**Target in-plane stress of Mo4Te6SeS (P3m1): search over the biaxial strain in the (0001) plane**

At which biaxial strain in the (0001) plane does Mo4Te6SeS (P3m1) reach an in-plane stress of 1.269 GPa, within 0.300 GPa? This is answered with rev-vdW-DF2 calculations in VASP 6.6.1. Only the settings -1.6, -0.8, +0.8 and +1.6 % are available for calculation.

The search starts at +1.6 %, which gives 2.473 GPa.

The search has so far given a value that is too high. We used the fact that more stretching needs more tensile stress to choose the next setting. That setting is +0.8 %. The result is 1.281 GPa. The deviation from 1.269 GPa is within the tolerance. In total, the search took two runs.